The biaxial strain in the (001) plane is sought at which Ga3InSb2As2 (Cmm2) has a density of 5.213 g/cm³, to within 0.008 g/cm³. The density is calculated with PBE+D3 using CP2K 2026.2. Runs can be performed at -1, 0, +1 and +2 %, and at no other setting.

A first calculation at 0 % gives 5.317 g/cm³. It is known that stretching a crystal usually lowers its density. As the value was too high, the search moved to +1 %, and the result was 5.265 g/cm³. A linear estimate based on the last two runs points to about +2.0 %, and the nearest available setting, +2 %, yields 5.213 g/cm³. The deviation from the target is within the tolerance. The search therefore ends.